Target: a minimum optical phonon frequency of 103 cm⁻¹, give or take 4 cm⁻¹. Candidates: 11 crystals that contain gallium. Method: PET-OMat-S in UPET 0.3.1, one crystal per run. Known bulk moduli of the candidates, from earlier calculations:

| candidate | structure | bulk modulus (GPa) |
|---|---|---|
| Al2GaSb3 | Imm2 | 48 |
| GaFe3C | Pm-3m | 200 |
| GaCu7 | Fm-3m | 134 |
| AlGa2Co2 | P-3m1 | 132 |
| LaGa5Fe | P4/mmm | 73 |
| AlGa2N3 | P3m1 | 175 |
| GaNi2As | Pmc2_1 | 125 |
| AlGaCu2Rh2Ru2 | P4mm | 189 |
| AlGaPN | Pmm2 | 111 |
| Ga4BiSbAs2 | Pmm2 | 46 |
| GaAgHg2Te4 | I-42m | 35 |

For crystals that contain gallium, earlier results point one way: a higher bulk modulus mostly comes with a higher minimum optical phonon frequency. The choice of candidate follows this. We start with GaNi2As, which gives 91 cm⁻¹. Too low, so we go to a higher bulk modulus: GaCu7 (134 GPa), which gives 101 cm⁻¹. So this is the crystal we were looking for.